### A target formation energy among crystals that contain vanadium

Among 12 crystals that contain vanadium, we look for one with a formation energy of -0.87 eV/atom within 0.03 eV/atom, calculating the formation energy with HSE06 in the unnamed plane-wave code for one candidate at a time. The mean atomic mass of each candidate is already known and appears in the following table.

| candidate | structure | mean atomic mass (u) |
|---|---|---|
| ZrNb2VN4 | P3m1 | 48.00 |
| ZrV3C4 | Pm-3m | 36.51 |
| NbV3C4 | Pm-3m | 36.72 |
| V3MoSi2 | Fmm2 | 50.82 |
| V4C3O | Cmmm | 31.98 |
| VMoGe4 | Cmmm | 72.90 |
| Ta2V2Si4As3P | I4mm | 69.32 |
| V6AlSn | Pm-3 | 56.42 |
| TaV2 | cubic Laves | 94.28 |
| TaVSi2As2 | P4mm | 72.98 |
| VNi2 | Immm | 56.11 |
| MgVN2 | P3m1 | 25.82 |

Earlier results for crystals that contain vanadium show that those with a higher mean atomic mass mostly have a higher formation energy. This guides the choice of candidates.

We calculate ZrV3C4 first and obtain -0.47 eV/atom.

The value exceeds the target, so we move to MgVN2, whose mean atomic mass of 25.82 u is lower. It gives -0.89 eV/atom.

The result matches the target within the tolerance, which identifies this crystal as the one sought.